**A search among hydrogen-doped crystals for a given substitution energy**

This search looks among 12 hydrogen-doped crystals for one with a substitution energy of 3.8 eV, within 0.2 eV. Candidates are calculated one by one with r2SCAN in the unnamed code. Earlier calculations report the change in volume per atom for all candidates. The values are collected in the following table.

```json
[
  {"candidate": "Ge", "crystal structure": "P6_3/mmc", "defect": "H-doped, cell of 48 atoms", "change in volume (%)": -1.16},
  {"candidate": "RuO2", "crystal structure": "Pa-3", "defect": "H-doped, cell of 24 atoms", "change in volume (%)": -0.45},
  {"candidate": "GeSnO4", "crystal structure": "P2/c", "defect": "H-doped, cell of 24 atoms", "change in volume (%)": 2.24},
  {"candidate": "CaO", "crystal structure": "rock salt", "defect": "H-doped, cell of 54 atoms", "change in volume (%)": 0.21},
  {"candidate": "Al3GaO6", "crystal structure": "Cm", "defect": "H-doped, cell of 40 atoms", "change in volume (%)": 2.15},
  {"candidate": "WN", "crystal structure": "WC type", "defect": "H-doped, cell of 36 atoms", "change in volume (%)": -0.38},
  {"candidate": "SrTiO3", "crystal structure": "cubic perovskite", "defect": "H-doped, cell of 40 atoms", "change in volume (%)": 0.18},
  {"candidate": "TaNbN2", "crystal structure": "P-6", "defect": "H-doped, cell of 36 atoms", "change in volume (%)": -0.26},
  {"candidate": "NaLiNb2O6", "crystal structure": "R3", "defect": "H-doped, cell of 40 atoms", "change in volume (%)": -0.22},
  {"candidate": "Zn4SiSnO8", "crystal structure": "F-43m", "defect": "H-doped, cell of 56 atoms", "change in volume (%)": 1.47},
  {"candidate": "MgAl2O4", "crystal structure": "Cmcm", "defect": "H-doped, cell of 70 atoms", "change in volume (%)": 0.65},
  {"candidate": "LiTi2O4", "crystal structure": "Imm2", "defect": "H-doped, cell of 35 atoms", "change in volume (%)": 0.19}
]
```

Earlier results for hydrogen-doped crystals show a trend. Those with a larger change in volume per atom mostly have a higher substitution energy. We use this to guide the choice.

The first candidate is H-doped Ge. Its substitution energy comes out at 2.3 eV.

Too low. A crystal with a larger change in volume per atom is next. H-doped RuO2 has -0.45 % and gives 3.0 eV.

By a linear estimate, the target needs a change in volume per atom of about 0.36 %. Among the remaining crystals, H-doped CaO is closest at 0.21 %. Its result is 6.7 eV.

A straight line through the last two points suggests a change in volume per atom of about -0.31 %. The candidate left that comes nearest is H-doped TaNbN2, with -0.26 %. It gives 3.7 eV.

This matches the target of 3.8 eV. The search stops with this crystal.